Finding a crystal with a target Debye temperature among crystals of space group Pmm2

Which of 12 crystals of space group Pmm2 has a Debye temperature of 155.08 K, within 20.00 K? We calculate the Debye temperature of one candidate at a time with SevenNet-l3i5 in SevenNet. Earlier work has calculated the mean nearest-neighbour distance for all candidates. The table lists them.

| candidate | mean nearest-neighbour distance (Å) |
|---|---|
| Al2Ni2Cu3Ag | 2.5444 |
| CrMoC2 | 2.0943 |
| TiNbN2 | 2.1913 |
| BaZr2SnO6 | 2.1753 |
| Al4SbAsP2 | 2.4514 |
| Ba5SrGaBiO2 | 2.9399 |
| CoNiCuPd | 2.4867 |
| Ga4SbAsP2 | 2.4464 |
| TaWMo2P4 | 2.4534 |
| In4SbAsP2 | 2.6505 |
| ZnCoPdPt | 2.6619 |
| KLaZr2O6 | 2.1976 |

For crystals of space group Pmm2, earlier results link the two properties in opposite directions: where the mean nearest-neighbour distance is larger, the Debye temperature is mostly lower. That pattern steers the search.

TaWMo2P4 goes first, with a Debye temperature of 428.74 K.

Too high. We turn to Ba5SrGaBiO2, whose mean nearest-neighbour distance is larger at 2.9399 Å, and obtain 158.40 K.

With that, the search finds its crystal and ends.